Which of the crystals that contain scandium has the volume per atom I am after

I want to find which of 14 crystals that contain scandium has a volume per atom of 20.16 Å³, within 0.50 Å³. I calculate the volume per atom for one candidate at a time with r2SCAN+rVV10 in VASP.

For each candidate I already have the mean atomic mass:

\begin{tabular}{lr}
\hline
candidate & mean atomic mass (u) \\
\hline
MgSc (CsCl type) & 35 \\
ScInN2 (R-3m) & 47 \\
ScAs (rock salt) & 60 \\
MgSc2O4 (I4/mmm) & 25 \\
ScNi2 (cubic Laves) & 54 \\
ScGe2SbSe5 (P3m1) & 79 \\
YScAl2N4 (Pmmm) & 30 \\
Sc3Ge2BiTe8 (Pm) & 108 \\
ScSe (rock salt) & 62 \\
Sc2AlInN4 (Cmmm) & 36 \\
Mg3Sc (P6\_3/mmc) & 29 \\
Sc2O3 (R-3c) & 28 \\
ScBN2 (P-3m1) & 21 \\
ScN (rock salt) & 29 \\
\hline
\end{tabular}

I go by a trend among crystals that contain scandium: a higher mean atomic mass usually comes with a larger volume per atom. Candidate 1 is Sc3Ge2BiTe8. Result: 30.38 Å³. Above target. Next candidate: ScSe, mean atomic mass 62 u, which is lower. It gives 20.25 Å³. That matches 20.16 Å³ within tolerance, so I have my crystal.